For NaHO (P2_1/m), the biaxial strain in the (001) plane is sought at which the minimum direct gap equals 2.98 eV to within 0.01 eV. The runs were made in VASP with PBEsol. Calculations can be carried out only at the following settings: -2, -1, 0, +1 and +2 %.

A first run was made at +2 %, giving 2.93 eV. The first run used an extreme setting and gave too low a value. The search can therefore proceed in one direction only, and +1 % is selected next. The result is 2.96 eV. According to a straight line through the last two points, the target lies at about +0.3 %. A run at the nearest setting, 0 %, yielded 2.98 eV. As the target is reached within the tolerance, the search is stopped. Three runs were made in all.